To identify which of 9 crystals of space group P4/mmm that contain oxygen has a volume per atom of 11.8 Å³ within 0.5 Å³, we calculate the candidates one at a time with PBE in VASP. The table below lists the mean atomic mass of each candidate, which is known beforehand.

| candidate | mean atomic mass (u) |
|---|---|
| SiO | 22.04 |
| Bi2BrClO4 | 74.66 |
| LiHfO2 | 54.36 |
| Cu3O2 | 44.53 |
| In6O | 100.70 |
| SrVO3 | 37.31 |
| Be2Cd2O | 51.77 |
| Ba2AlO | 79.41 |
| InBiO | 113.27 |

Among crystals of space group P4/mmm that contain oxygen, a higher mean atomic mass mostly goes with a larger volume per atom in earlier results. We use this trend to choose the next candidate.

We start with In6O, whose volume per atom comes out at 24.7 Å³.

This is too high, so we turn to a crystal with a lower mean atomic mass: Cu3O2, with 44.53 u, gives 12.1 Å³.

With 12.1 Å³, Cu3O2 satisfies the target of 11.8 Å³, and the search ends after two runs.